Screening crystals that contain zinc for a particular effective electron mass

The task is to find, among 11 crystals that contain zinc, one whose effective electron mass equals 0.257 mₑ to within 0.020 mₑ. Candidates are calculated one after another with r2SCAN, using VASP. The following table gives the minimum direct gap for every candidate, taken from earlier calculations.

```
candidate,structure,minimum direct gap (eV)
ScZn4AlO7,P6_3/mmc,2.40
MgSc4ZnO8,F-43m,4.18
Mg3Zn2Be3S8,C2/m,2.27
Zn3Be2TeS4,R3m,1.89
Zn3HgSe2S2,Pmm2,1.13
MgZn2Cd2Te5,R3m,1.29
MgZnO2,P-4m2,2.51
MgZn3O4,I-42m,1.84
TiZnCl6,R-3,2.26
Zn4Te2SeS,P-42m,1.45
BaSrZnP2,Cmc2_1,1.09
```

Previous results for crystals that contain zinc reveal that the minimum direct gap and the effective electron mass tend to rise together, those with a larger minimum direct gap mostly having a larger effective electron mass. This helps to narrow the search.

Beginning with Zn3HgSe2S2, the effective electron mass is found to be 0.122 mₑ.

With the value below the target, Zn4Te2SeS is chosen for its larger minimum direct gap of 1.45 eV. Its result is 0.143 mₑ.

The last result lies below the target, which points to a crystal with a larger minimum direct gap. MgZn3O4, at 1.84 eV, produces 0.250 mₑ.

This crystal is therefore the one sought, and the search ends here.